Using VASP 6.6.1 with G0W0@PBE, we calculate the band gap of 11 crystals that contain sodium one at a time, until one reaches 1.0 eV within 0.2 eV. The crystal structures used here had been relaxed beforehand with PBEsol.

The table below lists the mean atomic mass of each candidate, which is already known.

<table>
<tr><th>candidate</th><th>mean atomic mass (u)</th></tr>
<tr><td>KNaH2 (P4/mmm)</td><td>16</td></tr>
<tr><td>Na4SiGeO6 (Cm)</td><td>24</td></tr>
<tr><td>NaYSe2 (R-3m)</td><td>67</td></tr>
<tr><td>NaAsF6 (Fm-3m)</td><td>26</td></tr>
<tr><td>NaTaN2 (R-3m)</td><td>58</td></tr>
<tr><td>NaBr (zinc blende)</td><td>51</td></tr>
<tr><td>NaLiIn2Te4 (I422)</td><td>96</td></tr>
<tr><td>KNaAlGaTe4 (I222)</td><td>84</td></tr>
<tr><td>Na2YTe2F (Cmmm)</td><td>68</td></tr>
<tr><td>NaInS2 (R-3m)</td><td>50</td></tr>
<tr><td>NaLiMgGeO4 (Cm)</td><td>24</td></tr>
</table>

The choice is guided by what earlier results show for crystals that contain sodium. Within this group, a higher mean atomic mass mostly comes with a smaller band gap. Our starting candidate is NaYSe2. Its band gap turns out to be 3.0 eV. The result is above the target. We therefore choose a candidate with a higher mean atomic mass, namely KNaAlGaTe4 at 84 u, and obtain 1.7 eV. The last two results give a linear estimate. The target should lie at a mean atomic mass of about 93 u. Among those left, NaLiIn2Te4 is closest at 96 u. It yields 1.1 eV. This crystal is the one we were looking for, so the search ends here.